Sought: the biaxial strain in the (0001) plane that gives CdS (wurtzite) a volume per atom of 26.37 Å³ ± 0.03 Å³. Method: PBE. Program: Quantum ESPRESSO. Calculations are available only at -0.75, 0, +0.75 and +1.5 %.

The search begins at +1.5 % with a result of 26.59 Å³.

It is known that stretching a crystal usually gives it more volume. As the value so far is too high, the search continued with 0 %. The result was 26.17 Å³.

A straight line through the last two results puts the target near +0.71 %. At +0.75 %, the nearest setting available, the value is 26.38 Å³.

This is within the tolerance of the target, and the search ends.